Choosing among crystals that contain magnesium by their mean nearest-neighbour distances

The task is to find, among 10 crystals that contain magnesium, one whose mean nearest-neighbour distance is 2.9311 Å to within 0.0200 Å. Each candidate is calculated separately with MACE-MPA-0 in MACE. Each candidate's mean atomic mass is already available, as the table shows.

```
candidate                  mean atomic mass (u)
MgOsO3 (R-3)                                 53
Mg4Si3SnN8 (P3m1)                            26
MgGeAsP (P-4)                                51
Mg2CdSb2 (P-3m1)                             81
MgHgF3 (cubic perovskite)                    56
SrMgSO (R3m)                                 40
Mg3CdO4 (P-43m)                              31
Mg2ZnCdS4 (Cm)                               44
Mg3ZnO4 (R3m)                                25
MgAg2GeSe4 (Aem2)                            79
```

The choice is guided by earlier results for crystals that contain magnesium, in which a higher mean atomic mass mostly comes with a larger mean nearest-neighbour distance.

Our first choice is Mg3ZnO4, and its mean nearest-neighbour distance is 2.1324 Å. The result is below the target. We therefore turn to a crystal with a higher mean atomic mass, namely MgAg2GeSe4 (79 u), and obtain 2.5041 Å. Too low. A higher mean atomic mass should help, so the next candidate is Mg2CdSb2, with a mean atomic mass of 81 u. It gives 2.9396 Å. The search is therefore complete after three runs, and this crystal is the answer.